For Hf2SiSnO8 (I-4m2) we ask which biaxial strain in the (110) plane gives a volume per atom of 11.57 Å³ within 0.02 Å³. The answer comes from a series of r2SCAN calculations carried out in VASP 6.6.1. We can only run the calculation at the following settings: -4.5, -3, -1.5 and 0 %.

The first run, at 0 %, gives 11.85 Å³. The value so far is too high. Since stretching a crystal usually gives it more volume, the next run uses −3 %, which gives 11.56 Å³. With this, we are within the tolerance of the target, and no further runs are needed.